The aim is the biaxial strain in the (100) plane that brings the volume per atom of WMoAs2P2 (Cm) to 15.621 Å³, within 0.030 Å³. Calculations with PET-OMAD-S in UPET answer this. Computations were restricted to -1, 0, +1 and +2 %.

The calculation at -1 % comes first and gives 15.378 Å³. The current value is too low, and stretching a crystal usually gives it more volume. Accordingly, +1 % is tried next and yields 15.831 Å³. A straight line through the last two runs reaches the target at about +0.1 %. The nearest available setting, 0 %, gives 15.616 Å³. The result matches the target of 15.621 Å³ within tolerance, and no further runs are needed.